Biaxial strain in the (001) plane needed for a given mean nearest-neighbour distance in GaN (zinc blende)

We search for the biaxial strain in the (001) plane that brings the mean nearest-neighbour distance of GaN (zinc blende) to 1.9599 Å. The tolerance is 0.0009 Å. All runs use PET-MAD-S 1.6 in UPET. Calculations can be done for 0, +1, +2 and +3 % and for no other setting.

We start at +3 %. The result is 1.9659 Å. The value so far is too high. We know that stretching a crystal usually moves its atoms apart. This points to +1 % as the next setting. It gives 1.9538 Å. Drawing a straight line through the last two results gives about +2.0 %. The nearest setting we can use is +2 %. There the value is 1.9598 Å. The result lies within the tolerance. No further runs are needed.